## How strain along [001] under uniaxial stress controls the uniaxial stress of In2AsP (P-4m2)

Calculations in SevenNet with SevenNet-l3i5+D3(BJ) are used here. They should find the strain along [001] under uniaxial stress at which In2AsP (P-4m2) reaches a uniaxial stress of −0.533 GPa, within 0.100 GPa. For this search, the available settings are -2, -1, +1 and +2 %. Values in between cannot be calculated.

First try: −2 %. This gives −1.188 GPa. We know that more stretching needs more tensile stress. The current value is too low. This points to −1 % as the next setting. The result is −0.596 GPa. The result matches −0.533 GPa within the tolerance. We stop here.